## Screening of lanthanum-doped crystals for a given change in volume per atom

This section searches 13 lanthanum-doped crystals for a change in volume per atom of -1.084 % ± 0.200 %. Calculations use PBEsol in VASP, one candidate at a time.

The table lists the distance to the site's neighbours of every candidate, taken from earlier calculations.

```
candidate	crystal structure	defect	mean distance to neighbours (Å)
Sr2TiNbO6	I4/m	La-doped, cell of 30 atoms	2.7729
TiPtSn	half-Heusler	La-doped, cell of 24 atoms	2.8222
SrCd2As2	P-3m1	La-doped, +1.2% biaxial strain in the (0001) plane, cell of 30 atoms	3.0975
LuH3O3	P6_3	La-doped, cell of 28 atoms	2.6396
Sr2TiReO6	Fm-3m	La-doped, cell of 40 atoms	2.7371
Na2CaOF2	P4/mmm	La-doped, +1% biaxial strain in the (001) plane, cell of 24 atoms	2.3550
MgZn2O3	I-4m2	La-doped, cell of 30 atoms	2.2635
SrAl4	I4/mmm	La-doped, cell of 25 atoms	3.4489
YB6	Pm-3m	La-doped, cell of 56 atoms	3.0075
CaIn2O4	spinel	La-doped, cell of 28 atoms	2.2718
CdPt3	Cu3Au type	La-doped, cell of 32 atoms	2.8981
Y2O3	R-3c	La-doped, cell of 30 atoms	2.4140
YTaBe2Si2	P-3m1	La-doped, cell of 24 atoms	3.0080
```

Earlier results for lanthanum-doped crystals show that those with a larger distance to the site's neighbours mostly have a smaller change in volume per atom. This guides the choice of candidates.

La-doped Sr2TiNbO6 is calculated first. Result: 0.135 %. The value is too high. La-doped YB6, whose distance to the site's neighbours is larger at 3.0075 Å, is calculated next and gives 0.509 %. La-doped YB6 does not follow the rule of thumb: its result lies further from the target. Distance to the site's neighbours alone does not determine the outcome. Since the value is above the target, La-doped SrAl4 is chosen for its larger distance to the site's neighbours (3.4489 Å). Result: -0.994 %. This crystal is the one that was looked for.